# Tuning the mean nearest-neighbour distance of Hf2SnPbO6 (P4/mmm) by pressure

At which pressure does the mean nearest-neighbour distance of Hf2SnPbO6 (P4/mmm) reach 2.2138 Å, within 0.0020 Å? PBEsol calculations in VASP 6.6.1 are used to find out. Runs are restricted to 0, 3, 6 and 9 GPa, with no intermediate settings possible.

We start at 0 GPa and obtain 2.2182 Å. Because pressure usually brings the atoms closer together, a value that is too high points to 6 GPa as the next setting. That run gives 2.1956 Å.

The results at 0 GPa and 6 GPa bracket the target. A run at 3 GPa, in between, yields 2.2065 Å. Neither 0 GPa nor 3 GPa gives a result within the tolerance, although the target of 2.2138 Å lies between them and no setting exists in between. The best is 0 GPa, with 2.2182 Å. A straight line through both results meets the target at roughly 1.1 GPa.